### A search through crystals that contain tantalum for a wanted density

To find the crystal among 15 crystals that contain tantalum whose density is 5.292 g/cm³, within 0.400 g/cm³, the candidates were calculated one by one with UPET at the PET-OMat-S level.

The mean atomic mass of every candidate is already known and is listed in the table below.

\begin{tabular}{lrr}
\hline
candidate & structure & mean atomic mass (u) \\
\hline
Ta2Nb3WC3N3 & P31m & 75.2 \\
TaNbW2Mo4 & R-3m & 128.2 \\
TaNbCoRu5 & Pmm2 & 104.8 \\
TaCu6W & P-6m2 & 93.3 \\
TaWMo2Si8 & Cmm2 & 65.1 \\
Cs2Ta2Se3S3 & P3m1 & 96.1 \\
TiTa7C8 & Pmmm & 88.2 \\
Ta3W5 & Pmmm & 182.8 \\
TaNbW2 & Cmm2 & 160.4 \\
K2TaVO6 & P4mm & 40.6 \\
TaNb3As2P2 & C2 & 83.9 \\
TaWMo2Si8 & Pmmm & 65.1 \\
Ca2TaFeO6 & P4/mmm & 41.3 \\
TaSi & CsCl type & 104.5 \\
TaVRu2 & P4/mmm & 108.5 \\
\hline
\end{tabular}

Since earlier results for crystals that contain tantalum show that a higher mean atomic mass generally comes with a higher density, this was used as a guide in the search.

I started with TaNbCoRu5, and its density comes out as 12.087 g/cm³.

This is too high, so the next candidate should have a lower mean atomic mass: K2TaVO6, with a mean atomic mass of 40.6 u, which gives 4.508 g/cm³.

A linear estimate from the last two results places the target near a mean atomic mass of 47.2 u. Among the candidates left, Ca2TaFeO6 is closest at 41.3 u, and its result is 5.462 g/cm³.

This meets the target of 5.292 g/cm³ within the tolerance, so the search ends with this crystal after three runs.